Finding the biaxial strain in the (11-20) plane that gives GaAsO4 (P3_121) a chosen strain normal to the plane

Here we look for the biaxial strain in the (11-20) plane at which the strain normal to the plane of GaAsO4 (P3_121) equals -2.2 %, within 0.2 %, based on PBE calculations in VASP. Runs are available only at the following settings: -3, -1.5, +1.5 and +3 %.

At +1.5 %, the starting point, the result is -1.2 %. The value so far is too high. Since a crystal that is stretched in a plane usually gets thinner across it, the next setting to try is +3 %, and it gives -2.2 %. The result lies within the tolerance, and the search is finished.